At which biaxial strain in its plane does the film height of Al2SeS (single layer) reach 4.73 Å, within 0.01 Å? I answer this with r2SCAN calculations in VASP. I can run calculations only at the following settings: -2, -1, 0, +1 and +2 %.

My first run is at 0 %. It gives 4.77 Å. That is too high, and one run does not show which way to go, so I try +2 %. It gives 4.69 Å. The linear estimate from the last two runs is about +1.0 %. I run the closest setting, +1 %, and get 4.73 Å. This meets the target within the tolerance, which ends the search after three runs.